## Finding the biaxial strain in the (001) plane that gives NbW2MoTe3S5 (Pm) the mean nearest-neighbour distance we want

Suppose we want the mean nearest-neighbour distance of NbW2MoTe3S5 (Pm) to be 2.486 Å, give or take 0.001 Å. What biaxial strain in the (001) plane is needed? Calculations with LDA, using SIESTA 5.4.2, will tell us. Runs are possible at -3, -2, -1 and 0 %, and at no other settings in between or beyond these.

At 0 %, the first run comes out at 2.489 Å. So far the value is too high. Since stretching a crystal usually moves its atoms apart, the next setting to try is -1 %, which gives 2.486 Å. The result is close enough to the target value of 2.486 Å, so no further runs are needed.